We look for the share of Al replaced by Sc that gives Al3GaO6 (R3) a volume per atom of 9.747 Å³, within 0.100 Å³, using SevenNet-l3i5 calculations in SevenNet. Runs can only be set up at the following settings: 0, 33.3, 66.7 and 100 %.

The first run, at 100 %, gives 11.470 Å³. Since the starting setting was an extreme one and its result came out too high, the search can only move in one direction. Trying 33.3 % gives 9.738 Å³. With this, the result is within the tolerance and we stop after two runs.